## Search among crystals of three elements for a wanted phonon-limited resistivity at 300 K

Which of 12 crystals of three elements has a phonon-limited resistivity at 300 K of 8 μΩ cm, within 1 μΩ cm? To answer this, the phonon-limited resistivity at 300 K was calculated for one candidate at a time with r2SCAN in the unnamed code.

Listed below is the Drude plasma energy for each candidate, as known from earlier calculations.

```
candidate,structure,Drude plasma energy (eV)
Al3RhRu2,P4/mmm,6.5
LuPd2Sn,Heusler,4.9
Al4CuMo,I4/mmm,4.4
Al4CuW,I4/mmm,4.5
Sc2ZrN3,P-3m1,4.9
Al3RhIr2,P4/mmm,4.3
ZrTi2O,Cmmm,3.6
Ti3MoGe2,P-3m1,3.4
NbNi2Si2,I4/mmm,3.6
Hf3CN2,P-3m1,7.5
TiVAs,P4/nmm,2.9
Al3Ni2Rh,P4/mmm,5.8
```

Since, for crystals of three elements, a higher Drude plasma energy has mostly been found together with a lower phonon-limited resistivity at 300 K, this trend served as a guide for the choice. For TiVAs, the first candidate, the result is 40 μΩ cm. Too high. A crystal with a higher Drude plasma energy is chosen, LuPd2Sn (4.9 eV), and gives 44 μΩ cm. With LuPd2Sn, the result departs from the target instead of approaching it, so the Drude plasma energy cannot be the only factor. As the value is above the target, Al3RhRu2 is chosen next for its higher Drude plasma energy of 6.5 eV, and it gives 8 μΩ cm. This matches 8 μΩ cm within the tolerance, and the search ends with this crystal.